Goal: a lattice parameter c of 21.578 Å for SnPb4Te4Se (Imm2), within 0.080 Å, set by share of Te replaced by S. All runs are PET-MAD-S 1.6 calculations in UPET. Only the following settings are available for runs: 0, 25, 50, 75 and 100 %.

Starting at 50 % gives 22.130 Å. Above target, direction unknown. Next run at 25 %: 22.440 Å.

From a straight line through the last two points, the target lies near 95 %. At 100 %, the nearest setting, the result is 21.202 Å. A straight line through the last two runs reaches the target near 77 %. The nearest available setting, 75 %, gives 21.594 Å. That meets the target within the tolerance. The search stops here after four runs.